Screening crystals that contain silicon for a given effective hole mass

The aim is to find which of 12 crystals that contain silicon has an effective hole mass of 0.707 mₑ, within 0.090 mₑ. The effective hole mass is calculated with PBE in SIESTA, one candidate at a time. The crystal structures were relaxed beforehand with a different method, PBEsol.

The following table summarizes the band gap of the candidates, as obtained in earlier calculations.

```
candidate      structure  band gap (eV)
Si3SnO8             C2/m          3.213
TiSi2C3            I-4m2          0.830
Si11Ge3             Imm2          0.485
Si5Ge6Pb              C2          0.445
Hf3SiO8             C2/m          2.688
Mg4SiGeSn2N8          P1          2.188
YTaSi2O8           I-4m2          3.425
Hf4Si2GeSnO16      P-4m2          3.734
HfSi3O8             C2/m          3.398
Si10Ge5Pb             P1          0.333
ZrSi5N8               Pm          2.600
Si7Ge8Sn              Pm          0.322
```

The choice is guided by earlier results for crystals that contain silicon, in which a larger band gap was mostly accompanied by a larger effective hole mass. The calculation for Si3SnO8, the first candidate, gives 1.341 mₑ. Because the last result is too high, the search moves to a crystal with a smaller band gap, namely Mg4SiGeSn2N8 (2.188 eV). The result is 0.749 mₑ. This is close enough to the target of 0.707 mₑ, and the search among the crystals ends here.